# CsTlP2S6 (Imm2): the biaxial strain in the (100) plane that gives the wanted strain normal to the plane

The biaxial strain in the (100) plane at which the strain normal to the plane of CsTlP2S6 (Imm2) reaches -0.55 %, within 0.07 %, is sought by calculations with PBEsol in VASP 6.6.1. No settings other than -2.4, -1.2, +1.2 and +2.4 % were considered in the runs.

Starting at -2.4 %, a value of 0.80 % is obtained. So far the value is too high. +1.2 % is tried next, since a crystal that is stretched in a plane usually gets thinner across it. It gives -0.28 %. A straight line through the last two runs reaches the target at about +2.1 %. The nearest available setting, +2.4 %, gives -0.52 %. This is within the tolerance, and the search is ended.